**Solving for biaxial strain in the (111) plane: the mean nearest-neighbour distance of YPtBi (half-Heusler)**

We look for the biaxial strain in the (111) plane that brings the mean nearest-neighbour distance of YPtBi (half-Heusler) to 2.860 Å within 0.004 Å, using PET-OMat-S in UPET 0.3.1. Only -4.5, -3, -1.5 and 0 % are available as settings for the runs.

At -4.5 %, the first calculation yields 2.835 Å. The current result is too low. We use the fact that stretching a crystal usually moves its atoms apart and choose -1.5 % as the next setting. This run gives 2.891 Å.

A straight line through the last two runs reaches the target at about -3.2 %. The nearest available setting, -3 %, gives 2.863 Å. This matches the target 2.860 Å within the tolerance, so no further run is needed. The search uses three runs.